# Which of the crystals that contain molybdenum reaches the wanted formation energy

The aim is to find, among 10 crystals that contain molybdenum, one with a formation energy of −0.5016 eV/atom, within 0.0300 eV/atom. Candidates are calculated one after another with rev-vdW-DF2 in CP2K. Earlier calculations give the mean nearest-neighbour distance for each candidate, as listed below.

| candidate | structure | mean nearest-neighbour distance (Å) |
|---|---|---|
| WMo3Se8 | Pmm2 | 2.5518 |
| Ta2WMo3C3N3 | P31m | 2.1711 |
| HfMoS4 | P-6m2 | 2.4819 |
| ReMoS4 | Pmmn | 2.3927 |
| TiWMoSi6 | Fmm2 | 2.6320 |
| WMo3Te3Se3S2 | Pm | 2.5535 |
| Nb2MoSnSe8 | Pmm2 | 2.6084 |
| Zr2WMoN4 | Cm | 2.2014 |
| WMo3S8 | Cmcm | 2.4098 |
| PtMoTe4 | C2/m | 2.7468 |

Among crystals that contain molybdenum, a larger mean nearest-neighbour distance mostly goes with a higher formation energy, according to earlier results. The search uses this as a guide.

The first candidate is TiWMoSi6. Its formation energy comes out as −0.3770 eV/atom. The result is above the target. A crystal with a smaller mean nearest-neighbour distance is next, WMo3Te3Se3S2 at 2.5535 Å, and it gives −0.5213 eV/atom. This is the crystal the search was aiming for.